Question: at which biaxial strain in the (0001) plane does the in-plane stress of AlGa2InSb4 (R3m) reach −3.38 GPa, within 0.30 GPa? Answered by calculations with PBEsol in VASP 6.6.1. Settings that can be run are limited to -3, -1.5, +1.5 and +3 %.

Initial setting +3 %. Result: 2.74 GPa. Current value: too high. Since more stretching needs more tensile stress, the next setting is +1.5 %. Result: 1.48 GPa.

Straight-line estimate: −4.3 %. Next run at the nearest available setting, −3 %. Result −3.53 GPa. That meets the target −3.38 GPa within tolerance. Search stopped after three runs.